Calculations with optB88-vdW in SIESTA are used to find a biaxial strain in the (0001) plane for WS2 (P6_3/mmc). At that setting, the maximum zone-centre phonon frequency without LO shift should equal 421.22 cm⁻¹ within 2.00 cm⁻¹. The choice of setting is limited. A run can be made at -1.5, 0, +1.5 and +3 % only.

The first run, at 0 %, gives 424.88 cm⁻¹. The value is above the target. The direction to move is not yet known, so we try +3 %. The result is 408.35 cm⁻¹. The target is enclosed by the runs at 0 % and +3 %. We therefore try +1.5 %, between them, and obtain 416.69 cm⁻¹. No available setting meets the target. The results for 0 % and +1.5 % enclose 421.22 cm⁻¹, yet both fall outside the tolerance. Of these, 0 % comes nearest, with 424.88 cm⁻¹. Linear interpolation places the target at about +0.7 %.